Using the unnamed code with PBEsol, we calculate the transverse speed of sound of 9 crystals of four elements, one at a time, looking for a value of 4.0 km/s within 0.1 km/s. Earlier calculations have already provided the volume per atom for all the candidates, which are listed here.

<table>
<tr><th>candidate</th><th>structure</th><th>volume per atom (Å³)</th></tr>
<tr><td>Al2Ga3BN6</td><td>P3m1</td><td>10.0</td></tr>
<tr><td>ZnBe3SeS3</td><td>R3m</td><td>16.1</td></tr>
<tr><td>Ga3CuP2S2</td><td>P-4m2</td><td>19.2</td></tr>
<tr><td>Li2GaInS4</td><td>I-4</td><td>21.0</td></tr>
<tr><td>In5AsP3N</td><td>Imm2</td><td>23.6</td></tr>
<tr><td>NbAl2SbO8</td><td>Cm</td><td>11.8</td></tr>
<tr><td>Sn3PbSe3S</td><td>P4/mmm</td><td>26.2</td></tr>
<tr><td>ZnPdRuPb</td><td>P4mm</td><td>16.0</td></tr>
<tr><td>ScNbPb2O6</td><td>Amm2</td><td>13.7</td></tr>
</table>

In earlier results for crystals of four elements, crystals with a larger volume per atom have usually had a lower transverse speed of sound. The search makes use of this trend.

The first candidate is Al2Ga3BN6, whose transverse speed of sound comes out at 5.1 km/s.

Too high. A larger volume per atom should help, so ZnPdRuPb is next, with a volume per atom of 16.0 Å³. It gives 1.9 km/s.

From a straight line through the two most recent results, we need a volume per atom of about 12.1 Å³. NbAl2SbO8, with 11.8 Å³, is the closest of the remaining candidates and gives 4.0 km/s.

This crystal meets the requirement, so no further candidates need to be checked.